Screening crystals of space group Cm for a target band gap

Among 12 crystals of space group Cm, the search looks for a band gap of 1.2 eV, within 0.2 eV. Each candidate is calculated in turn with HSE06@PBE in GPAW. The geometries come from an earlier relaxation with PBEsol.

Already available for all candidates is the mean atomic mass:

| candidate | mean atomic mass (u) |
|---|---|
| Cd7HgSe8 | 101.20 |
| CsLiMoO4 | 42.83 |
| CaMg2CdS4 | 41.17 |
| Al6GaInAs2P6 | 42.63 |
| Zn2SeS | 60.45 |
| Mg3CdO4 | 31.17 |
| Al3Ga3As4P2 | 54.31 |
| MgGa2In2CdO8 | 45.27 |
| MgCdSeS | 61.94 |
| Zn3CdTeSe3 | 84.13 |
| Al3In3As2P4 | 58.26 |
| LaY3O6 | 50.16 |

Guide for crystals of space group Cm, from earlier results: a higher mean atomic mass mostly comes with a smaller band gap.

For CaMg2CdS4, the first candidate, the result is 3.5 eV. Too high. Next comes MgCdSeS, with a higher mean atomic mass of 61.94 u, giving 2.5 eV. A straight line through the last two results puts the target at a mean atomic mass of about 88.94 u. Of those left, Zn3CdTeSe3 comes nearest (84.13 u) and gives 1.2 eV. This crystal is the one looked for, found after three runs.